Goal: among 8 films with (001) faces, find one whose work function is 3.40 eV within 0.08 eV. Calculations use PBE+D3 in CP2K 2026.2, one crystal at a time.

The table lists the mean nearest-neighbour distance of each candidate from earlier calculations.

```
candidate     crystal structure                    film  mean nearest-neighbour distance (Å)
CuAuSn2(001)               Pnnm                   8.6 Å                                2.699
GeO2(001)              I4_1/amd                   4.6 Å                                1.940
LaSi(001)                  Pnma                   8.9 Å                                2.780
Ge5Pb(001)                 C2/m                   9.8 Å                                2.559
MgCuO2(001)                   –  8 Å, Cu at the surface                                2.081
LiAg2(001)                 P2/m                  20.2 Å                                2.742
Sr2CuO3(001)               Immm                  12.7 Å                                2.159
LaB12(001)                Fm-3m                  11.4 Å                                1.788
```

For films with (001) faces, those with a larger mean nearest-neighbour distance mostly have a smaller work function. We use this to choose the next candidate.

1. For MgCuO2(001), the first candidate, the work function is 5.20 eV.
2. Too high. Next is Ge5Pb(001), whose mean nearest-neighbour distance is larger, at 2.559 Å. The result is 4.17 eV.
3. Above target. LiAg2(001) has a larger mean nearest-neighbour distance, 2.742 Å, and gives 3.43 eV.

This crystal is the one we were looking for.